This search looks for the strain along [010] under uniaxial stress that brings the minimum direct gap of AlGa3O6 (Cm) to 2.705 eV within 0.008 eV. All runs use PBEsol in Quantum ESPRESSO. Runs are possible at -2, -1, 0, +1 and +2 % only, so the answer has to be one of these settings.

At +1 %, the first run yields 2.659 eV. A second run at +2 % is needed, because the value is too low and one point alone does not show the direction. It gives 2.613 eV. Linear estimation from the last two runs gives about 0.0 %. At 0 %, the closest setting available, the result is 2.702 eV. Here the target of 2.705 eV is met within the tolerance, after three runs in total.